We want to find the strain along [001] under uniaxial stress at which the mean nearest-neighbour distance of Ba3Ti2SnO9 (P4/mmm) reaches 2.1802 Å, within 0.0008 Å. To answer this, we run calculations with PET-OMat-S in UPET. We can only run the calculations at -1.6, -0.8, 0, +0.8 and +1.6 %.

We start at 0 % and obtain 2.1867 Å.

So far the result is too high. We know that stretching a crystal usually moves its atoms apart. This points to -1.6 %, which yields 2.1782 Å.

Since the results at -1.6 % and 0 % bracket the target, we choose -0.8 %, which lies between them, and obtain 2.1824 Å.

The search ends here without a setting that works. Between -1.6 % and -0.8 % the result crosses 2.1802 Å, but both values fall outside the tolerance. Of the two, -1.6 % comes closest with 2.1782 Å. A straight line between them hits the target at roughly -1.22 %.